### Selecting by density among crystals of space group P312 that contain oxygen

I sought, among 15 crystals of space group P312 that contain oxygen, a crystal with a density of 3.92 g/cm³ within 0.10 g/cm³. The density was computed with PBE in VASP, one candidate at a time.

For each candidate the mean atomic mass is already known. It is listed in the following table.

```json
[
  {"candidate": "LaZrTaO6", "mean atomic mass (u)": 56.3},
  {"candidate": "LaTiBiO6", "mean atomic mass (u)": 54.6},
  {"candidate": "YTiSO6", "mean atomic mass (u)": 29.4},
  {"candidate": "CaMoGeO6", "mean atomic mass (u)": 33.9},
  {"candidate": "BaMoGeO6", "mean atomic mass (u)": 44.7},
  {"candidate": "LaTiAsO6", "mean atomic mass (u)": 39.7},
  {"candidate": "CaNbAsO6", "mean atomic mass (u)": 33.8},
  {"candidate": "LaTaVO6", "mean atomic mass (u)": 51.9},
  {"candidate": "SrMoGeO6", "mean atomic mass (u)": 39.1},
  {"candidate": "HgSbAsO6", "mean atomic mass (u)": 54.8},
  {"candidate": "ScTiSO6", "mean atomic mass (u)": 24.5},
  {"candidate": "CdMoSnO6", "mean atomic mass (u)": 47.0},
  {"candidate": "LaTiTaO6", "mean atomic mass (u)": 51.5},
  {"candidate": "NbPbAsO6", "mean atomic mass (u)": 52.3},
  {"candidate": "LiNiClO6", "mean atomic mass (u)": 21.9}
]
```

To choose among the candidates, I rely on a trend seen in earlier results for crystals of space group P312 that contain oxygen: where the mean atomic mass is higher, the density is mostly higher as well. The search starts with HgSbAsO6. Its density is 7.00 g/cm³. As the value is too high, I went on to LiNiClO6, whose mean atomic mass of 21.9 u is lower. The calculation gives 3.65 g/cm³. From the last two results, a linear estimate gives a mean atomic mass of about 24.6 u for the target. The candidate left with the closest mean atomic mass is ScTiSO6 (24.5 u), and it gives 3.88 g/cm³. With this, I have found the crystal sought. The search took three runs.